## Strain along [001] under uniaxial stress required for a given uniaxial stress of Si3GeSn2N8 (Pm)

Calculations with PBE in VASP were used to establish at which strain along [001] under uniaxial stress the uniaxial stress of Si3GeSn2N8 (Pm) comes to 3.6 GPa, with a tolerance of 0.3 GPa. The runs are restricted to the settings -2.4, -1.2, +1.2 and +2.4 %.

An initial calculation at +1.2 % resulted in 1.7 GPa. It is known that more stretching needs more tensile stress. Because the current value is too low, +2.4 % was chosen next, and it yielded 3.6 GPa. This lies within the tolerance, and the search was completed.